Choosing the share of As replaced by P for InAs (zinc blende) to reach a set volume per atom

Which share of As replaced by P gives InAs (zinc blende) a volume per atom of 27.7 Å³, within 0.1 Å³? To find out, we ran GFN1-xTB calculations in tblite at several settings. The available settings for this search are 0, 25, 50, 75 and 100 %, so the answer has to be taken from these alone.

At 75 %, the starting point, the result is 26.9 Å³. That result is too low. To see which direction raises it, a second run is made at 100 %, giving 26.7 Å³.

Moving the other way, to 50 %, gives 27.3 Å³. Based on a linear estimate through the last two runs, the target should lie at about 17 %. At 25 %, the nearest available setting, the result is 27.7 Å³. Since this matches the target of 27.7 Å³ within the tolerance, no further runs are needed.

The runs are gathered below in the order they were performed.

```
share replaced (%)  volume per atom (Å³)
75                                  26.9
100                                 26.7
50                                  27.3
25                                  27.7
```